## Lattice parameter a of LaInPdO4 (I4mm) as a function of pressure

Goal: find the pressure at which the lattice parameter a of LaInPdO4 (I4mm) equals 3.91 Å to within 0.01 Å. Method: MACE-MPA-0 calculations in MACE. Only the following settings can be used in a run: 0, 4, 8 and 16 GPa.

At 0 GPa, the first run gives 4.02 Å.

The next run uses 8 GPa and gives 3.96 Å. This choice follows from two facts: the value so far is too high, and pressure usually shortens the lattice parameters.

A straight line through the last two runs reaches the target at about 14.7 GPa. The nearest available setting is 16 GPa, and it gives 3.92 Å.

This is within the tolerance, so the search ends.